**Finding a crystal with a chosen maximum zone-centre phonon frequency without LO shift among crystals that contain tellurium**

We want a crystal with a maximum zone-centre phonon frequency without LO shift of 156 cm⁻¹, give or take 10 cm⁻¹, from a set of 14 crystals that contain tellurium. Each candidate gets its own PBE+D3(BJ) calculation in the unnamed code. The candidates and their known mean atomic mass are as follows.

```
candidate,structure,mean atomic mass (u)
NbWTeS3,P3m1,83.42
Al4TeSeS2,P3m1,47.33
ZnBeTeSe,Pmm2,70.24
ReTeS,P-6m2,115.29
Li2Ga2TeSe3,P3m1,64.73
Bi3SbTe3Se3,Pm,136.84
W2TeSe3,P-3m1,122.03
Bi3SbTe6,R-3m,151.43
ScGaTe3,P3m1,99.50
Zn3In2Te6,P3m1,108.31
VTe2,CdI2 type,102.05
Bi3Te2Se,P-3m1,160.19
In2TeSe,R3m,109.05
ScBiTe2Se,R3m,117.62
```

The choice is guided by earlier results for crystals that contain tellurium. There, crystals with a higher mean atomic mass mostly had a lower maximum zone-centre phonon frequency without LO shift.

First up is In2TeSe, with a maximum zone-centre phonon frequency without LO shift of 208 cm⁻¹. The last result sits above the target. Next comes W2TeSe3, with its higher mean atomic mass of 122.03 u, and it gives 300 cm⁻¹. W2TeSe3 went the wrong way, which shows that the mean atomic mass alone does not settle it. Since the result is too high, we turn to Bi3Te2Se, which has a higher mean atomic mass (160.19 u). It gives 153 cm⁻¹. This is the crystal we were looking for, so the search stops here.